Target: an electronic permittivity of 4.7, give or take 0.1. Candidates: 9 crystals of space group Pm-3m that contain chlorine. Method: r2SCAN in the unnamed code, one crystal per run. The table lists the band gap of every candidate, taken from earlier calculations.

| candidate | band gap (eV) |
|---|---|
| K4Br3Cl | 5.212 |
| Li4Cl3F | 6.628 |
| Li4Br3Cl | 6.154 |
| Li4BrCl3 | 6.847 |
| Na3ClO | 2.742 |
| Ag4Br3Cl | 1.213 |
| K4BrCl3 | 5.569 |
| Li4ClF3 | 8.469 |
| Ag4BrCl3 | 1.249 |

For crystals of space group Pm-3m that contain chlorine, earlier results point one way: a larger band gap mostly comes with a lower electronic permittivity. The choice of candidate follows this.

We start with Li4ClF3, which gives 2.2.

Below target. Next is Na3ClO, with a smaller band gap of 2.742 eV. Result: 2.7.

Since that is too low, we pick a crystal with a smaller band gap, namely Ag4Br3Cl at 1.213 eV. It gives 5.0.

A straight line through the last two results puts the target at a band gap of about 1.412 eV. Of the candidates left, Ag4BrCl3 comes nearest, at 1.249 eV, and gives 4.7.

This is the crystal that was sought, with a value matching 4.7.